The target is a minimum optical phonon frequency of 70.87 cm⁻¹, with a tolerance of 3.00 cm⁻¹, among 8 crystals of space group R-3m. Each candidate is calculated in turn with PET-OMat-S in UPET 0.3.1. From earlier calculations, the candidates have the following values of the bulk modulus.

```
candidate  bulk modulus (GPa)
Co2Ni2Pt               193.87
VMn4Cr2W               219.37
NiMoGe4                114.30
CoNi2Pt                211.44
Cu2AgPt                149.34
Ti2VMn4W               208.23
InBiTe2                 24.75
K4BeSb2                 13.02
```

Within crystals of space group R-3m, earlier results point to a higher minimum optical phonon frequency for those with a higher bulk modulus, in most cases. This serves as a guide in the search.

1. The search begins with Cu2AgPt, which gives 53.64 cm⁻¹.
2. The result falls short of the target. Moving to a higher bulk modulus, the next candidate is Ti2VMn4W (208.23 GPa), which gives 159.31 cm⁻¹.
3. With the result too high, Co2Ni2Pt follows, having a lower bulk modulus of 193.87 GPa. It gives 69.20 cm⁻¹.

That makes it the crystal sought, and the search stops after three runs.